Si5GeN8 (Pm): setting the band gap by varying the biaxial strain in the (010) plane

For Si5GeN8 (Pm), the biaxial strain in the (010) plane is sought at which the band gap comes to 3.67 eV (within 0.02 eV). Calculations with LDA in VASP were used for this. Only a fixed set of settings can be used for the runs, namely 0, +0.8, +1.6 and +2.4 %.

The first run, at +0.8 %, gives 4.03 eV.

The value is above the target. Since a single run does not show which way to go, a second one was made at +1.6 %, giving 3.87 eV.

A linear estimate from the last two runs puts the target at about +2.60 %. The closest setting available, +2.4 %, was used and gives 3.66 eV.

That lies within the tolerance, and no further runs were needed.